We look for the pressure that gives BaZrCuO4 (I4mm) a density of 6.025 g/cm³, within 0.020 g/cm³, using MACE-MPA-0 calculations in MACE 0.3.16. For this exercise, the available settings are limited to 0, 2, 4 and 8 GPa.

The search begins at 2 GPa, which gives 6.122 g/cm³.

So far the result is too high, and it is known that pressure raises the density. The search therefore continues with 0 GPa and obtains 6.030 g/cm³.

Since this is within the tolerance, no further runs are needed. In total the search took two runs.